The question addressed here is at which biaxial strain in the (001) plane the in-plane stress of SrCaCu2O4 (I4/mmm) comes to -2.98 GPa, allowing a deviation of 0.30 GPa. Calculations with CHGNet 0.3.0, run in the chgnet package, are used to answer it. Calculations in this data set can be run only at -1, -0.5, +0.5 and +1 %, and no intermediate settings are available.

A first calculation at +1 % returns 3.17 GPa. The result up to here was too high. Given that more stretching needs more tensile stress, the appropriate next setting was +0.5 %, and it gave 1.58 GPa. Drawing a straight line through the two most recent results puts the target at about -0.93 %. The closest setting that can be used is -1 %, which gives -3.09 GPa. That result lies close enough to the target of -2.98 GPa, and no further runs were needed.

The following table records each of the runs described above, kept in the order in which they were made.

```
strain (%)  in-plane stress (GPa)
1                            3.17
0.5                          1.58
-1                          -3.09
```